Selecting a crystal from crystals that contain lutetium by its formation energy

The target is a formation energy of -1.79 eV/atom, within 0.08 eV/atom, and the candidates are 11 crystals that contain lutetium. Calculations with PET-MAD-S 1.6 in UPET are run for one candidate after another. For each candidate, the mean nearest-neighbour distance is already known from previous calculations and is listed below.

```json
[
  {"candidate": "Lu6ZnPbC2 (P4/mmm)", "mean nearest-neighbour distance (Å)": 2.54},
  {"candidate": "Lu6AuHg (Pm-3)", "mean nearest-neighbour distance (Å)": 2.97},
  {"candidate": "Lu3AlC (Pm-3m)", "mean nearest-neighbour distance (Å)": 2.54},
  {"candidate": "NaLuRhSb (P4_222)", "mean nearest-neighbour distance (Å)": 2.89},
  {"candidate": "LuTiNbAl (Pmm2)", "mean nearest-neighbour distance (Å)": 2.91},
  {"candidate": "LuS (rock salt)", "mean nearest-neighbour distance (Å)": 2.69},
  {"candidate": "Lu4Sb3P (Pm-3m)", "mean nearest-neighbour distance (Å)": 2.96},
  {"candidate": "LaLuF6 (P2/m)", "mean nearest-neighbour distance (Å)": 2.27},
  {"candidate": "LuCdGe (P6_3mc)", "mean nearest-neighbour distance (Å)": 2.81},
  {"candidate": "LuPdGe (P6_3mc)", "mean nearest-neighbour distance (Å)": 2.66},
  {"candidate": "LuAuPF (R3m)", "mean nearest-neighbour distance (Å)": 2.36}
]
```

Previous results for crystals that contain lutetium point to a common trend, in which candidates with a larger mean nearest-neighbour distance mostly have a higher formation energy. This trend is used to pick the next candidate.

Starting with LuPdGe, the calculated formation energy is -0.96 eV/atom. The result is above the target. The search therefore moves to a crystal with a smaller mean nearest-neighbour distance, Lu3AlC (2.54 Å), which gives -0.59 eV/atom. Contrary to the rule of thumb, Lu3AlC lies further from the target than the previous candidate. This shows that the mean nearest-neighbour distance is not the only factor, and the search goes on. To bring the value down, the next candidate should have a smaller mean nearest-neighbour distance. The choice is LaLuF6, at 2.27 Å, which gives -4.36 eV/atom. Because the value is too low, the search turns to LuAuPF, which has a larger mean nearest-neighbour distance (2.36 Å). The calculation gives -1.79 eV/atom. That meets the target of -1.79 eV/atom within the tolerance, and the search stops after four runs.